### Finding the pressure that gives InNi3CuAg (P-6m2) a chosen lattice parameter c

Aim: find the pressure at which InNi3CuAg (P-6m2) has a lattice parameter c of 4.99 Å, within 0.01 Å. Method: PBEsol, run in VASP 6.6.1. No setting other than 0, 2.5, 5 and 10 GPa can be run.

First run at 0 GPa: the result is 5.09 Å.

So far the result is too high. It is known that pressure usually shortens the lattice parameters. The search therefore moves to 5 GPa, which gives 5.04 Å.

Drawing a straight line through the last two results puts the target near 10.0 GPa. At 10 GPa, the nearest available, the value is 4.99 Å.

That is within the tolerance, so the search ends here.

For reference, the runs above in the order they were made.

```
pressure (GPa)  c (Å)
0                5.09
5                5.04
10               4.99
```